For CuAu2Sn3 (P6_3/mcm), the question is which biaxial strain in the (0001) plane gives a density of 10.2 g/cm³, to within 0.1 g/cm³. It is answered with PBEsol calculations in VASP. The choice of setting is confined to 0, +1, +2 and +3 %.

First run: 10.7 g/cm³ at 0 %. So far the value is too high. It is known that stretching a crystal usually lowers its density. Accordingly, +2 % is tried next and gives 10.4 g/cm³. From the last two runs, a linear estimate places the target at roughly +3.3 %. The run at +3 %, the nearest setting, yields 10.2 g/cm³. The result is close enough to the target, and no further runs are needed.